**A search among films with (100) faces for a wanted ionisation energy**

There are 11 films with (100) faces to choose from. The aim is an ionisation energy of 7.3 eV, within 0.2 eV. Candidates are calculated one after the other with HSE06@PBE in GPAW. Each structure had first been relaxed with a different method, PBE. The table below gives the band gap of each candidate, taken from earlier calculations.

| candidate | crystal structure | film | band gap (eV) |
|---|---|---|---|
| Ga2InN3(100) | Cmc2_1 | 5.0 Å | 2.1 |
| CdSO4(100) | Pmn2_1 | 13.1 Å | 4.6 |
| Zr3S2O4(100) | – | 7 Å, S at the surface | 2.6 |
| Mg3ZnO4(100) | I4/mmm | 10.7 Å | 4.0 |
| Te5Se(100) | P2 | 11.6 Å | 0.7 |
| GeSnO4(100) | Cmmm | 13.1 Å | 2.1 |
| As2Te3(100) | C2/m | 20.9 Å | 0.9 |
| GaIn2N3(100) | Cmc2_1 | 15.6 Å | 1.2 |
| Al3GaO6(100) | – | 12 Å, Ga at the surface | 5.3 |
| Mg2SiSnN4(100) | I-4 | 4.7 Å | 1.7 |
| Ga2AsP(100) | – | 8 Å, As at the surface | 2.2 |

Among films with (100) faces, a larger band gap mostly goes with a higher ionisation energy. We use this to guide the search. First, Ga2InN3(100) is calculated. Its ionisation energy is 6.7 eV. This is too low. The next candidate should have a larger band gap. We take Zr3S2O4(100), with a band gap of 2.6 eV. It gives 7.2 eV. With this result the target is met. The search ends here.